Which of 12 tin-doped crystals has a substitution energy of 0.686 eV, within 0.040 eV? You calculate the substitution energy for one candidate at a time with PET-OMat-S in UPET.

The table below lists the change in volume per atom of each candidate, taken from earlier calculations.

```json
[
  {"candidate": "In3SbAs2", "crystal structure": "P3m1", "defect": "Sn-doped, cell of 24 atoms", "change in volume (%)": -0.131},
  {"candidate": "FeGe2", "crystal structure": "I4/mcm", "defect": "Sn-doped, cell of 24 atoms", "change in volume (%)": 2.054},
  {"candidate": "Al7Cu", "crystal structure": "P2/m", "defect": "Sn-doped, cell of 32 atoms", "change in volume (%)": 2.693},
  {"candidate": "Ag3SeNO3", "crystal structure": "R3c", "defect": "Sn-doped, cell of 32 atoms", "change in volume (%)": -2.236},
  {"candidate": "CsBi2", "crystal structure": "cubic Laves", "defect": "Sn-doped, cell of 24 atoms", "change in volume (%)": -0.097},
  {"candidate": "Ge3N4", "crystal structure": "Fd-3m", "defect": "Sn-doped, cell of 28 atoms", "change in volume (%)": 2.708},
  {"candidate": "Sc5In2N7", "crystal structure": "Immm", "defect": "Sn-doped, cell of 28 atoms", "change in volume (%)": -0.292},
  {"candidate": "AlIn3PN3", "crystal structure": "P3m1", "defect": "Sn-doped, cell of 32 atoms", "change in volume (%)": 0.272},
  {"candidate": "LiBi", "crystal structure": "P4/mmm", "defect": "Sn-doped, cell of 32 atoms", "change in volume (%)": -0.882},
  {"candidate": "Si7Ge5", "crystal structure": "R3", "defect": "Sn-doped, cell of 24 atoms", "change in volume (%)": 2.005},
  {"candidate": "GaP", "crystal structure": "wurtzite", "defect": "Sn-doped, cell of 36 atoms", "change in volume (%)": 1.319},
  {"candidate": "LiFeAs", "crystal structure": "P4/nmm", "defect": "Sn-doped, cell of 24 atoms", "change in volume (%)": 2.319}
]
```

For tin-doped crystals, previous calculations show that change in volume per atom and substitution energy mostly rise together. A larger change in volume per atom thus points to a higher substitution energy, and we choose accordingly.

1. Sn-doped GaP comes first, with a substitution energy of 1.099 eV.
2. The value is too high. Next is Sn-doped CsBi2, whose change in volume per atom of -0.097 % is smaller, and the result is 0.143 eV.
3. The last two points suggest, on a straight line, a change in volume per atom of roughly 0.707 %. Among the remaining crystals Sn-doped AlIn3PN3 is closest, at 0.272 %. Its result is 0.682 eV.

That matches the target of 0.686 eV, and the search ends after three runs.